Crystals of space group I4mm screened for a given transverse speed of sound

We searched 12 crystals of space group I4mm for one with a transverse speed of sound of 3.755 km/s, within 0.090 km/s, calculating the transverse speed of sound of each candidate in turn with PBEsol in the unnamed plane-wave code.

The known mean atomic mass of each candidate is given below.

\begin{tabular}{lr}
\hline
candidate & mean atomic mass (u) \\
\hline
TaNbMoC3 & 68 \\
LaGa3Rh & 90 \\
BaGa3Cu & 82 \\
HfTi2N2O & 53 \\
HfTi2CN2 & 52 \\
Ba3SrNb2Al2O12 & 47 \\
SrMg2InSn & 74 \\
BaAl2AuGe & 92 \\
SrMg2InGe & 65 \\
Ti3TaGe2 & 78 \\
Ta2V2Si4As3P & 69 \\
BaAuSi2Ge & 93 \\
\hline
\end{tabular}

Previous results for crystals of space group I4mm pointed to a lower transverse speed of sound in those with a higher mean atomic mass, and this served as the guide for the search.

The calculation for the first candidate, TaNbMoC3, gave 4.456 km/s. The result was above the target, and we moved to a higher mean atomic mass with Ti3TaGe2 (78 u), which gave 2.802 km/s. From the last two results, a linear estimate pointed to a mean atomic mass of about 72 u. Among the remaining candidates, SrMg2InSn was closest, with 74 u, and its result was 2.479 km/s. With SrMg2InSn, the result moved away from the target although the rule of thumb suggested otherwise, so the mean atomic mass was not the only factor at work. The search continued. Because the last result was too low, Ta2V2Si4As3P, with a lower mean atomic mass of 69 u, was calculated next and gave 3.747 km/s. That result matched 3.755 km/s within the tolerance, so the search stopped after four runs.